This section describes a search for the biaxial strain in the (001) plane that brings the mean nearest-neighbour distance of La2Al2InSb (Imm2) to 2.850 Å, within a tolerance of 0.003 Å. All runs used PBEsol in CP2K. Only the settings -3, -2, -1 and 0 % are accessible in these calculations.

The search begins at 0 %, with a result of 2.867 Å.

Our value is too high. We know that stretching a crystal usually moves its atoms apart, so the next setting to try is -2 %, and it yields 2.843 Å.

The linear estimate based on the last two runs is about -1.4 %. At -1 %, the nearest setting available, the result is 2.856 Å.

The search ends without a setting that satisfies the tolerance. Although the target of 2.850 Å falls between the results at -2 % and -1 %, both miss it by more than the tolerance. The nearer result is that of -1 %, at 2.856 Å, and interpolating linearly gives about -1.5 %.

The table below lists all runs described above, in the order in which they were carried out.

\begin{tabular}{lr}
\hline
strain (\%) & mean nearest-neighbour distance (Å) \\
\hline
0 & 2.867 \\
-2 & 2.843 \\
-1 & 2.856 \\
\hline
\end{tabular}